## Target net spin moment per atom among crystals of space group Pmmn

This page records a search among 12 crystals of space group Pmmn for a net spin moment per atom of 0.174 μB, with a tolerance of 0.040 μB. Each candidate is calculated in turn with PBEsol in VASP 6.6.1.

Earlier calculations give the following mean nearest-neighbour distances for the candidates.

```
candidate  mean nearest-neighbour distance (Å)
CoPdSi2                                   2.36
CrFeTe2                                   2.66
AlCo3                                     2.45
FeNi3                                     2.45
V2Se5                                     2.37
CoSi                                      2.32
CoCu                                      2.42
Ni3Pd                                     2.47
NaCoO2                                    1.95
NiPt                                      2.51
NaV2O5                                    1.82
CoPd                                      2.50
```

For crystals of space group Pmmn, previous results suggest that the net spin moment per atom is usually larger when the mean nearest-neighbour distance is larger. This steers the search.

The first candidate is NiPt, and its net spin moment per atom comes out as 0.536 μB.

This is above the target, so we move to a crystal with a smaller mean nearest-neighbour distance, namely CoSi (2.32 Å), which gives 0.185 μB.

This is the crystal we were looking for, so the search ends here.